The goal is a Young's modulus of 163.5 GPa, within 10.0 GPa, and the candidates are 14 crystals of three elements. Calculations with PBEsol in the unnamed code are done for one candidate at a time.

Previous calculations provide the volume per atom for all candidates, summarised here.

```
candidate	structure	volume per atom (Å³)
Th2AlH4	I4/mcm	13.1
Y3MgN	Pm-3m	22.4
ThSbTe	P4/nmm	28.9
Ni3PtW	Cm	12.3
Al3AsP2	Cm	21.2
FeNiSb	half-Heusler	15.9
BaMgGa	P4/nmm	29.4
Ti3GeO8	C2/m	10.1
HfTiC	R3m	14.4
Sc2InF9	Cmmm	16.7
ScInS2	P6_3/mmc	21.4
LiInTe2	Fd-3m	26.2
NaGaS2	I-42d	22.5
BaNbS3	P6_3/mmc	22.4
```

For crystals of three elements, earlier results indicate that the Young's modulus is mostly lower where the volume per atom is larger. The choice of candidates follows this trend. First, Ni3PtW is calculated, giving 290.1 GPa. This is too high, so the next candidate has a larger volume per atom: Al3AsP2, whose volume per atom is 21.2 Å³. It gives 111.0 GPa. From the last two results, a straight line reaches the target at a volume per atom of roughly 18.6 Å³. The remaining candidate closest to this is Sc2InF9, at 16.7 Å³, and it gives 105.2 GPa. The result for Sc2InF9 moved away from the target, against the rule of thumb, so the volume per atom does not settle the matter on its own. The search continues. Since the value is too low, the next choice is Th2AlH4, with a smaller volume per atom of 13.1 Å³. The result is 162.8 GPa. This is the crystal the search was looking for.